**Search among crystals that contain silicon for a target elastic constant C44**

The aim was to find which of 11 crystals that contain silicon had an elastic constant C44 of 55.80 GPa, within 5.00 GPa. The elastic constant C44 was calculated for one candidate at a time with r2SCAN in VASP 6.6.1. Values of formation energy for all candidates were available from earlier calculations and are tabulated below.

| candidate | structure | formation energy (eV/atom) |
|---|---|---|
| SrSiO3 | cubic perovskite | −3.0250 |
| HfPtSi | half-Heusler | −1.1331 |
| CdSiAs2 | I-42d | −0.2036 |
| CoSi | P2_13 | −0.5054 |
| SiSn | P-6m2 | 0.1330 |
| SiGe2Sn | P-4m2 | 0.0732 |
| TiNb2SiC4 | P3m1 | −0.1446 |
| RuSi | P2_13 | −0.6539 |
| Ca6AuSiN2 | Fm-3m | −0.8263 |
| Co3IrSi4 | R3 | −0.5060 |
| Si3Sb4 | P-43m | 0.2032 |

Earlier data on crystals that contain silicon linked a higher formation energy with a lower elastic constant C44 in most cases. This relation, limited to crystals that contain silicon, directed the search.

First, RuSi was calculated. Its elastic constant C44 came out as 147.99 GPa. Too high. A higher formation energy was sought, and Si3Sb4, at 0.2032 eV/atom, gave 30.89 GPa. A straight line through the last two results put the target at a formation energy of about 0.0209 eV/atom. Of the remaining candidates, SiGe2Sn came nearest (0.0732 eV/atom) and gave 56.94 GPa. This was the crystal sought, and the search for 55.80 GPa ended after three runs.